The aim is to find the biaxial strain in the (001) plane at which the volume per atom of Na2MnZnSb2 (P-4m2) reaches 24.970 Å³, within 0.060 Å³. This is determined by calculations with PBE in VASP. Runs can be performed at 0, +1, +2 and +3 %, and at no other setting.

A first calculation at 0 % gives 24.500 Å³. It is known that stretching a crystal usually gives it more volume. As the value was too low, the search moved to +2 %, and the result was 25.132 Å³. Since the results at 0 % and +2 % bracket the target, a run is made at +1 %, which lies between them. It gives 24.817 Å³. The search ends without a match. The settings +1 % and +2 % are adjacent, and their results bracket the target of 24.970 Å³, yet both fall outside the tolerance. The closest result, 24.817 Å³, belongs to +1 %. A straight line between the two results meets the target at approximately +1.5 %.

For reference, the runs are tabulated below in the order in which they were made.

```
strain (%)  volume per atom (Å³)
0                         24.500
2                         25.132
1                         24.817
```